Finding the pressure that gives Ge3SnSe2S2 (Imm2) the wanted mean nearest-neighbour distance

We want the pressure at which Ge3SnSe2S2 (Imm2) has a mean nearest-neighbour distance of 2.55 Å, within 0.01 Å. The calculations for this are done with MACE-MPA-0 in MACE 0.3.16. Only the settings 0, 0.5, 1 and 2 GPa can be used for the runs, so we have to pick from this list.

For a start, we try 0 GPa, which gives 2.53 Å.
Here is what we know so far: the first run used the end of the range, and its value is too low. The remaining settings all lie on one side of it. Trying 1 GPa next, we get 2.60 Å.
Following a straight line through the last two runs, the target should be at about 0.29 GPa. So we try 0.5 GPa, the nearest available setting, and get 2.56 Å.
Good, that lies within the tolerance of the target value. The search ends here.